We seek the pressure at which ZnTe (P6_3mc) has a lattice parameter c of 20.8213 Å, within 0.0200 Å. The answer comes from HSE06 calculations in the unnamed code. Only the settings 0, 1, 2 and 4 GPa are available for runs.

We start at 0 GPa. The result is 21.3255 Å. The current result is too high. Because pressure usually shortens the lattice parameters, the search turned to 2 GPa, which gave 21.0572 Å. By a linear estimate from the last two runs, the target lies near 3.8 GPa. The closest setting is 4 GPa. Its result is 20.8311 Å. The value falls within the tolerance. The search took three runs in all.

Each run is listed in the table below, in sequence.

<table>
<tr><th>pressure (GPa)</th><th>c (Å)</th></tr>
<tr><td>0</td><td>21.3255</td></tr>
<tr><td>2</td><td>21.0572</td></tr>
<tr><td>4</td><td>20.8311</td></tr>
</table>